**Search over biaxial strain in the (001) plane for a chosen strain normal to the plane of Si4GeSnC4 (Imm2)**

The aim is to find the biaxial strain in the (001) plane that brings the strain normal to the plane of Si4GeSnC4 (Imm2) to 1.935 %, with a tolerance of 0.200 %. Runs were done with GFN1-xTB in tblite 0.8.0. Only a fixed set of settings can be used for the runs, namely -2, -1, +1 and +2 %.

At -1 %, a value of 0.964 % is obtained. The value so far is too low. Since a crystal that is stretched in a plane usually gets thinner across it, the next run uses -2 %, which gives 1.950 %. That lies within the tolerance, and no further runs were needed. If the runs are interpolated, exactly 1.935 % corresponds to about -1.98 %.